Dependence of the density of MgMn6Ga3As3 (P-6m2) on share of Ga replaced by Al

The share of Ga replaced by Al required for the density of MgMn6Ga3As3 (P-6m2) to reach 5.877 g/cm³, within a tolerance of 0.060 g/cm³, is located by a series of PET-OMat-S runs in UPET 0.3.1. Only the settings 0, 33.3, 66.7 and 100 % were accessible to the calculations.

A value of 7.016 g/cm³ results from the initial calculation at 0 %. The value from the first run at an extreme setting was found to be too high, which left settings on one side only. 66.7 % was taken next and gave 6.250 g/cm³. A linear estimate from the last two runs places the target near 99 %, so the closest available setting, 100 %, is used next and yields 5.861 g/cm³. The target of 5.877 g/cm³ is thus met within the tolerance, and no further runs were required.